The strain along [110] under uniaxial stress at which the transverse strain of PbTiO3 (P4mm) reaches 0.8 %, within 0.1 %, is determined from PBE calculations performed with VASP. Calculations were restricted to -1.5, -0.75, +0.75 and +1.5 %.

The first run, at -0.75 %, gives 0.4 %. Because a crystal that is stretched in one direction usually shrinks across it and the current value was too low, -1.5 % was chosen for the next run, giving 0.8 %. The target of 0.8 % is thus met within the tolerance, and no further runs were required.